Finding the strain along [111] under uniaxial stress at which MnFe (CsCl type) reaches a given mean nearest-neighbour distance

At what strain along [111] under uniaxial stress does the mean nearest-neighbour distance of MnFe (CsCl type) reach 2.440 Å, to within 0.001 Å? We answer this with calculations using MACE-MPA-0 in MACE. Only the settings -3, -1.5, 0, +1.5 and +3 % are open to calculation, so the search proceeds over this list alone.

A first calculation at 0 % yields 2.433 Å. At this stage the value is too low. It is known that stretching a crystal usually moves its atoms apart, and so the setting +3 % should bring the value closer to the target. The run gives 2.440 Å. That is close enough to 2.440 Å to meet the tolerance, and the search is therefore finished.